**The minimum direct gap of crystals of two elements: finding a suitable crystal**

Among 11 crystals of two elements, we seek one whose minimum direct gap is 6.574 eV, to within 0.200 eV. Each candidate is calculated in turn with evGW0@r2SCAN, using VASP 6.6.1. It should be mentioned that the crystal structures had been relaxed with r2SCAN+rVV10 before these values were calculated.

Each candidate's mean atomic mass is known already, and the table below lists it.

```
candidate  structure  mean atomic mass (u)
GeC         P6_3/mmc                 42.32
Se2C            Pnma                 56.65
CO2           rutile                 14.67
Se2C          Pna2_1                 56.65
Te2C            Pbcn                 89.07
Se2C            Pa-3                 56.65
PbO           P4/nmm                111.60
WS2         P6_3/mmc                 82.65
Te2C            Pa-3                 89.07
Se2C          rutile                 56.65
BN          P6_3/mmc                 12.41
```

For crystals of two elements, earlier results indicate that the minimum direct gap is mostly smaller where the mean atomic mass is higher. The choice of candidate is guided accordingly.

1. The first calculation, for Te2C (Pa-3), yields a minimum direct gap of 2.740 eV.
2. The result falls short of the target. We therefore turn to GeC, whose mean atomic mass is lower at 42.32 u, and obtain 1.037 eV.
3. The rule of thumb fails for GeC, whose result lies further from the target. Other factors besides the mean atomic mass must play a part. We continue the search. As the result is too low, we proceed to BN, whose mean atomic mass of 12.41 u is lower. The calculation gives 6.640 eV.

The value is within the tolerance of the target, and this crystal is the one sought.